**Volume per atom of InH2F (P4/mmm) as a function of strain along [001] under uniaxial stress**

The target is a volume per atom of 15.249 Å³ for InH2F (P4/mmm), within 0.020 Å³. I varied the strain along [001] under uniaxial stress and calculated each setting with r2SCAN in GPAW 26.7.0. Any run would have to use one of -1.5, -0.75, 0, +0.75 and +1.5 %.

Starting at 0 %, I got 15.062 Å³. Right now the value is too low. Since stretching a crystal usually gives it more volume, I moved to +0.75 %. The value there is 15.156 Å³. A straight line through the last two runs reaches the target at about +1.49 %. The nearest available setting is +1.5 %, which gives 15.250 Å³. This one is within the tolerance. The search is finished.